# Search among crystals that contain sodium by band gap

Which of 17 crystals that contain sodium has a band gap of 3.43 eV, within 0.20 eV, is determined by calculating the band gap for one candidate at a time with LDA in FLEUR. Before these calculations, the structures were relaxed with PBE.

The mean atomic mass is already known for each candidate and is listed below.

| candidate | mean atomic mass (u) |
|---|---|
| Na4Li2CdCl8 (I4/mmm) | 33.5 |
| Na4Zn2CS2 (P4/mmm) | 33.2 |
| Na4Cd2CS2 (P4/mmm) | 43.7 |
| NaVS2 (R-3m) | 34.5 |
| NaSnBr2Cl (P4/mmm) | 67.4 |
| KNaLi2I2Cl2 (R3m) | 50.1 |
| NaLiTa2O6 (Cmmm) | 48.8 |
| Na3Sb (P6_3/mmc) | 47.7 |
| NaCl (rock salt) | 29.2 |
| NaEuGa6 (P4/mmm) | 74.2 |
| NaAg2 (cubic Laves) | 79.6 |
| NaPt2 (cubic Laves) | 137.7 |
| Na2MgMn3O8 (R-3m) | 25.9 |
| NaLuS2 (R-3m) | 65.5 |
| NaH (rock salt) | 12.0 |
| KNaZn2F6 (Fm-3m) | 30.7 |
| Na2S (antifluorite) | 26.0 |

A trend is known from earlier results for crystals that contain sodium: a higher mean atomic mass mostly goes with a smaller band gap. It is applied here to guide the choice.

The search starts with Na4Zn2CS2, which gives 0.00 eV. A lower mean atomic mass is sought because the last value is too low. The candidate NaH (12.0 u) is taken and gives 3.41 eV. The target of 3.43 eV is met, so this is the crystal that was looked for.